The aim is to find the biaxial strain in the (010) plane at which the maximum zone-centre phonon frequency without LO shift of ZrHfTi2N4 (Pmmm) equals 590.24 cm⁻¹, within a tolerance of 2.00 cm⁻¹. The calculations use r2SCAN in the unnamed plane-wave code. The set of settings at which calculations were possible is limited to -0.8, 0, +0.8 and +1.6 %.

Calculated at 0 %, the value is 617.40 cm⁻¹. The value lies above the target. To establish the direction in which to proceed, a second run is made at −0.8 %, with the result 640.17 cm⁻¹. A straight line through the last two results reaches the target at about +0.95 %. The nearest available setting is +0.8 %, which gives 595.23 cm⁻¹. The change was in the right direction but insufficient. Continuing in the same direction, a calculation at +1.6 % gives 589.15 cm⁻¹. This meets the target: at +1.6 %, the value is 589.15 cm⁻¹.